### Finding the strain along [1-100] under uniaxial stress that gives MoN (NiAs type) a chosen density

The question: at which strain along [1-100] under uniaxial stress does the density of MoN (NiAs type) reach 9.06 g/cm³, within 0.01 g/cm³? Calculations with PBE in VASP 6.6.1 answer it. Runs are available only at -1.5, 0, +1.5 and +3 %.

We begin at −1.5 %. The result is 9.13 g/cm³.
At this point the value is too high. A known fact helps here: stretching a crystal usually lowers its density. It points the search toward +1.5 %. The value for +1.5 % is 8.99 g/cm³.
A linear estimate from the last two runs points to about 0.0 %. The closest setting we can use is 0 %. The result there is 9.06 g/cm³.
The result is close enough to 9.06 g/cm³. The search is complete after three runs.